Among 11 crystals that contain indium, we want one with a band gap of 0.27 eV, accepting a deviation of up to 0.04 eV. The candidates are run one by one with r2SCAN in VASP. The crystal structures were relaxed beforehand with PBE, a different method from the one used for these values. For each candidate we already know the mean atomic mass, as shown below.

```
candidate      structure  mean atomic mass (u)
MgZnIn4N4F4        F-43m                 48.64
In2SbAs             Pmm2                106.58
Mg2InTlH6         P4/mmm                 37.39
Al4In4Sb4AsP3        R3m                 76.38
In8Te6SeS           Cmm2                112.20
Sc5InN6             C2/m                 35.30
Sr3In              Fm-3m                 94.42
LuInAu2          Heusler                170.93
ScInN2                C2                 46.95
In2CuSn           P4/mmm                102.97
AlIn3Sb4             R3m                107.31
```

For crystals that contain indium, previous results suggest that the mean atomic mass and the band gap tend to move in opposite directions: a higher mean atomic mass mostly means a smaller band gap. The search makes use of this.

1. The first candidate is ScInN2, and its band gap comes out as 2.16 eV.
2. Too high. We therefore moved to a higher mean atomic mass and took LuInAu2, with 170.93 u. It yields 0.00 eV.
3. The target lies higher, so we went to a crystal with a lower mean atomic mass: In8Te6SeS, at 112.20 u, which gives 0.24 eV.

This crystal is the one we were looking for, so the search stops here.